This memo describes a search for the biaxial strain in the (10-10) plane at which NaLiTa2O6 (R3) has a volume per atom of 11.53 Å³, with a tolerance of 0.02 Å³. The calculations use SevenNet-l3i5 in SevenNet. Only the following settings can be evaluated: -3, -2, -1 and 0 %.

The first run, at 0 %, gives 11.70 Å³.

With the result too high, the next setting is chosen on the side indicated by physics: stretching a crystal usually gives it more volume. The run at -1 % returns 11.54 Å³. This meets the tolerance, and the search is complete after two runs.